Which biaxial strain in the (100) plane gives KAsO2 (Pbcm) an electronic permittivity of 3.18, within 0.01? Each run is a PBEsol calculation in VASP. Calculations can be done at -2, -1, 0, +1 and +2 % only.

First run at 0 %: 3.25. The value is above the target, and the direction is not yet known. Second run at +1 % gives 3.22. The last two points put the target near +2.3 % on a straight line. Run at +2 %, the nearest available, gives 3.19. This meets the target within the tolerance, and no further runs are needed.